**The biaxial strain in the (001) plane at which SnO (Pmn2_1) reaches a target strain normal to the plane**

For SnO (Pmn2_1), we search for the biaxial strain in the (001) plane that gives a strain normal to the plane of 3.35 % within 0.30 %. The calculations use r2SCAN+rVV10 in the unnamed plane-wave code. Calculations are possible at -2, -1, +1 and +2 % and at no intermediate or further settings.

The search begins at -1 %, where the result is 1.67 %.

The current result is too low. It is known that a crystal that is stretched in a plane usually gets thinner across it. The search accordingly steps to -2 %, where the value becomes 3.45 %.

The value falls within the tolerance, and the search concludes here.